This workflow searches 11 crystals that contain hafnium for a band gap of 1.37 eV, accepting results within 0.10 eV. Each candidate is calculated in turn with HSE06@PBE in GPAW. All structures were first relaxed with PBE+D3(BJ) and then used unchanged in the calculations. For all candidates, the mean atomic mass is available in advance:

```json
[
  {"candidate": "HfSnO4", "structure": "P-3m1", "mean atomic mass (u)": 60.2},
  {"candidate": "HfS3", "structure": "P2_1/m", "mean atomic mass (u)": 68.7},
  {"candidate": "HfSn3S8", "structure": "P2/m", "mean atomic mass (u)": 65.9},
  {"candidate": "Zr3HfSe8", "structure": "Pmm2", "mean atomic mass (u)": 90.3},
  {"candidate": "ZrHfSe3S", "structure": "Pm", "mean atomic mass (u)": 89.8},
  {"candidate": "HfPt2Se5S", "structure": "Cm", "mean atomic mass (u)": 110.6},
  {"candidate": "Zr2HfSe5S", "structure": "Cm", "mean atomic mass (u)": 87.5},
  {"candidate": "ZrHfCl8", "structure": "P-1", "mean atomic mass (u)": 55.3},
  {"candidate": "ZrHfSe2S2", "structure": "P3m1", "mean atomic mass (u)": 82.0},
  {"candidate": "ZrHf2TeSeS4", "structure": "Cm", "mean atomic mass (u)": 87.0},
  {"candidate": "Hf2PtSnS8", "structure": "P2/m", "mean atomic mass (u)": 77.3}
]
```

For crystals that contain hafnium, earlier calculations indicate that a smaller band gap mostly accompanies a higher mean atomic mass. The candidates are ranked accordingly. We begin with Hf2PtSnS8, which gives 1.51 eV. As the value exceeds the target, a crystal with a higher mean atomic mass is chosen next. This is ZrHf2TeSeS4, at 87.0 u, and the result is 1.15 eV. A straight line through the last two results puts the target at a mean atomic mass of about 81.1 u. Of the remaining candidates, ZrHfSe2S2 comes closest (82.0 u), and it gives 1.30 eV. The value is close enough to 1.37 eV, so this is the crystal required.